**The band gap of crystals that contain carbon and a search for a set value**

Among 10 crystals that contain carbon, we search for a band gap of 1.836 eV, with a tolerance of 0.070 eV. The band gap is calculated for one candidate after another, with LDA in CP2K. The crystal structures were relaxed with PBE before these calculations. The mean atomic mass of each candidate is already known. It is listed below.

<table>
<tr><th>candidate</th><th>mean atomic mass (u)</th></tr>
<tr><td>Sc4AlGeC2 (P-6m2)</td><td>37.9</td></tr>
<tr><td>Ti2Si3C5 (R3m)</td><td>24.0</td></tr>
<tr><td>Mo2AlC (P6_3/mmc)</td><td>57.7</td></tr>
<tr><td>V2AlC (P6_3/mmc)</td><td>35.2</td></tr>
<tr><td>Na4ZrCO6 (C2)</td><td>24.3</td></tr>
<tr><td>Si3Ge2Sn2C3 (P3m1)</td><td>50.3</td></tr>
<tr><td>SiC (P3m1)</td><td>20.0</td></tr>
<tr><td>TiSiC2 (Cm)</td><td>25.0</td></tr>
<tr><td>Al2CO (P-6m2)</td><td>20.5</td></tr>
<tr><td>Mn3SnC (R-3m)</td><td>59.1</td></tr>
</table>

The choice was guided by earlier results for crystals that contain carbon. In that group, those with a higher mean atomic mass mostly have a smaller band gap.

For TiSiC2, the first candidate, we get 0.916 eV.

That value is too low. We move to a lower mean atomic mass and take Al2CO, whose mean atomic mass is 20.5 u. The result is 1.674 eV.

The result is below the target. The next candidate should have a lower mean atomic mass. We choose SiC, at 20.0 u. It gives 1.847 eV.

That matches the target of 1.836 eV within the tolerance. The search ends with this crystal.